We sought the biaxial strain in the (001) plane at which the volume per atom of WO3 (P2_1/c) reaches 13.413 Å³, within 0.030 Å³, using PBEsol calculations in VASP. Runs are available at -1.6, -0.8, 0, +0.8 and +1.6 % and at no other settings.

A calculation at 0 % gives a value of 13.746 Å³. The current value is too high. As stretching a crystal usually gives it more volume, the appropriate next setting is −0.8 %, and this yields 13.585 Å³. A linear estimate based on the last two points places the target near −1.65 %. We therefore ran at −1.6 %, the closest setting available, and obtained 13.398 Å³. As this falls within the tolerance, the search stops, having taken three runs in total.

The following table gives every run mentioned above, in the sequence in which the runs were carried out.

```
strain (%)  volume per atom (Å³)
0                         13.746
−0.8                      13.585
−1.6                      13.398
```